### Strain normal to the plane of K2LiVS4 (Fddd) as a function of biaxial strain in the (001) plane

We determine, with PBEsol calculations in GPAW, the biaxial strain in the (001) plane that brings the strain normal to the plane of K2LiVS4 (Fddd) to 0.744 % within 0.100 %. The available settings are limited to -2, -1, +1 and +2 %.

The search begins at +1 %, with a result of -0.657 %.

It is known that a crystal that is stretched in a plane usually gets thinner across it. With the value so far too low, the search moves to -1 %, which yields 0.693 %.

The result lies within the tolerance, so the search stops here.